Tuning the density of Ga3InSe3S (P3m1) through the strain along [1-100] under uniaxial stress

In this example we search for a value of the strain along [1-100] under uniaxial stress. At that value, the density of Ga3InSe3S (P3m1) should be 4.88 g/cm³, give or take 0.01 g/cm³. We use r2SCAN+rVV10 in the unnamed plane-wave code for every run. Only the following settings can be chosen for a run: 0, +1.5, +3 and +4.5 %.

The first run is at +4.5 %. It gives 4.84 g/cm³.

The current value is too low. Here the physics helps, since stretching a crystal usually lowers its density. The next setting is therefore +3 %. It gives 4.88 g/cm³.

We have hit the target within the tolerance. The search is over.